Which pressure gives CdSnSeS (P4/mmm) the change in volume per atom we want

Take CdSnSeS (P4/mmm). Which pressure gives it a change in volume per atom of -1.59 %, to within 0.20 %? We'll find out by running PBE in VASP 6.6.1. We can't pick any setting we like. We can run at 1, 2, 3 and 4 GPa, and only there.

We start at 3 GPa. That gives -4.66 %. We're below the target. Which way to move? One run can't say. So we try 2 GPa, and get -3.24 %. A linear estimate from the last two runs says about 0.8 GPa. Closest available is 1 GPa. It gives -1.69 %. Close enough to -1.59 %. We can stop.